MoS2 (P6_3/mmc): the number of layers needed for a wanted ionisation energy

At which number of layers does the ionisation energy of MoS2 (P6_3/mmc) reach 5.32 eV, within 0.02 eV? I answer this with PBE+D3(BJ) calculations in GPAW. I can run calculations only at the following settings: 1, 2, 3 and 4 layers.

My first run is at 4 layers. It gives 5.27 eV. My first run used the setting at one end of the range, and its result came out too low. That leaves only settings on one side, so I ran 2 layers next, which gives 5.44 eV. The target lies between the results at 2 layers and 4 layers, so I run 3 layers, between them. It gives 5.32 eV. The value is close enough to 5.32 eV, so I end the search after three runs.